Calculations (PBEsol, GPAW) are used to find at which share of I replaced by Br the mean nearest-neighbour distance of Na2ReI6 (single layer) equals 2.70 Å, to within 0.01 Å. Only the settings 0, 33.3, 50, 83.3 and 100 % are available for calculation.

The first run is made at 83.3 %. Result: 2.62 Å. Result too low. A second setting, 33.3 %, is tested to fix the direction. It gives 2.70 Å. The value is within the tolerance, and the search was stopped here, after two runs.